The maximum zone-centre phonon frequency without LO shift across crystals that contain molybdenum and the search for a target value

The study searches 8 crystals that contain molybdenum for one with a maximum zone-centre phonon frequency without LO shift of 529 cm⁻¹, within 10 cm⁻¹. We compute the maximum zone-centre phonon frequency without LO shift for one candidate after another, using PET-OMat-S in UPET 0.3.1.

Previous calculations supply the mean nearest-neighbour distance for each candidate, listed here.

\begin{tabular}{lrr}
\hline
candidate & structure & mean nearest-neighbour distance (Å) \\
\hline
NiMoP2 & P-3m1 & 2.338 \\
Ti2NbMoC4 & R3m & 2.186 \\
W3MoSi7Ge & Amm2 & 2.613 \\
NbIr2MoO8 & Pm & 2.000 \\
Zn3Mo & Cu3Au type & 2.734 \\
Nb7MoN8 & P2/m & 2.180 \\
VMoSi4 & Cmmm & 2.583 \\
TiMoN2 & R-3m & 2.126 \\
\hline
\end{tabular}

Among crystals that contain molybdenum, a larger mean nearest-neighbour distance mostly goes with a lower maximum zone-centre phonon frequency without LO shift, according to earlier results. The search uses this to pick the next candidate. The search starts with W3MoSi7Ge and yields 425 cm⁻¹. Too low. The next candidate, NiMoP2, has a smaller mean nearest-neighbour distance (2.338 Å) and yields 367 cm⁻¹. NiMoP2 breaks the rule of thumb, since its result moves away from the target. Other factors besides the mean nearest-neighbour distance matter, so the search continues. Since the value lies below the target, we choose a smaller mean nearest-neighbour distance and calculate TiMoN2 (2.126 Å), which gives 525 cm⁻¹. The search therefore ends with this crystal after three runs.